## Screening of crystals that contain ruthenium for a target maximum zone-centre phonon frequency without LO shift

This section searches 9 crystals that contain ruthenium for a maximum zone-centre phonon frequency without LO shift of 676.5 cm⁻¹, within 20.0 cm⁻¹. Calculations are done individually with the chgnet package, using CHGNet 0.3.0.

Known values of the mean atomic mass for all candidates are given in the following table.

```
candidate  structure  mean atomic mass (u)
AlRuBi2O6     P4/mmm                 64.20
LaRu3Si2      P6/mmm                 83.05
LaRu2BiO6        R32                 64.60
Ti2FeRuO6         R3                 34.86
SrCaRu2O6     P4/mmm                 42.58
MnAlRu2      Heusler                 71.02
FeRuBi2O6     P4/mmm                 67.09
La2TiRuO6     P4/mmm                 52.28
ZrRu       CsCl type                 96.15
```

The selection uses a trend from earlier results for crystals that contain ruthenium: where the mean atomic mass is higher, the maximum zone-centre phonon frequency without LO shift is mostly lower. Starting with SrCaRu2O6, the result is 708.8 cm⁻¹. The result exceeds the target. The next candidate has a higher mean atomic mass: La2TiRuO6 (52.28 u), which gives 660.2 cm⁻¹. The result matches the target, which identifies this crystal as the one sought and ends the search.